In this section I try to find which of 13 crystals of three elements has a formation energy of -2.61 eV/atom to within 0.10 eV/atom, calculating the formation energy of one candidate after another with SevenNet-0+D3(BJ) in SevenNet. For each candidate, the mean atomic mass is already known, as shown in the table below.

\begin{tabular}{lr}
\hline
candidate & mean atomic mass (u) \\
\hline
Sn3Se4S2 (C2/m) & 81.8 \\
ZrHfO4 (Pmmn) & 55.6 \\
NaBF4 (Cmcm) & 18.3 \\
HfTiO4 (Cm) & 48.4 \\
LiTaO3 (R3c) & 47.2 \\
Sc3InO6 (Pc) & 34.6 \\
GaGeTe (R-3m) & 90.0 \\
Li2SiO3 (Cmc2\_1) & 15.0 \\
LiPO2 (P3m1) & 17.5 \\
Cd2HgF6 (C2/m) & 59.9 \\
HfCdO3 (R3c) & 67.8 \\
ZnSnSe2 (R3m) & 85.5 \\
In2Pb2O5 (Ima2) & 80.4 \\
\hline
\end{tabular}

Earlier results for crystals of three elements show that those with a higher mean atomic mass mostly also have a higher formation energy, and this trend was used to guide the choice of candidates.

1. I started with Sn3Se4S2, and its formation energy comes out as -0.45 eV/atom.
2. Since the result is too high, I chose a crystal with a lower mean atomic mass next, namely Sc3InO6 (34.6 u), and it gives -3.13 eV/atom.
3. The last two results give a straight line that reaches the target at a mean atomic mass of roughly 43.8 u, and LiTaO3, whose mean atomic mass of 47.2 u is nearest among those left, gives -2.80 eV/atom.
4. According to a straight line through the last two results, a mean atomic mass of about 54.5 u should meet the target. The closest of the remaining crystals is ZrHfO4, with 55.6 u, which gives -3.51 eV/atom.
5. Against the rule of thumb, ZrHfO4 moved the result further from the target, which shows that the mean atomic mass alone does not decide the outcome, and the search goes on. Since the result is too low, I chose a crystal with a higher mean atomic mass next, namely In2Pb2O5 (80.4 u), and it gives -1.36 eV/atom.
6. From a linear estimate based on the last two results, the target lies at a mean atomic mass of about 66.0 u. I therefore chose HfCdO3, the nearest remaining candidate with 67.8 u, which gives -2.62 eV/atom.

This value is sufficiently close to the target, so this crystal is the one the search was aiming for.